For Ga3Sb2P (P3m1), the pressure is sought at which the density comes to 5.483 g/cm³ (within 0.020 g/cm³). Calculations with r2SCAN+D3(BJ) in GPAW 26.7.0 were used for this. Only a fixed set of settings can be used for the runs, namely 0, 1.5, 3 and 4.5 GPa.

A first calculation was made at 4.5 GPa, giving 5.578 g/cm³. The value so far is too high. Since pressure raises the density, the next run uses 3 GPa, which gives 5.475 g/cm³. With this, the tolerance is satisfied and the search was stopped.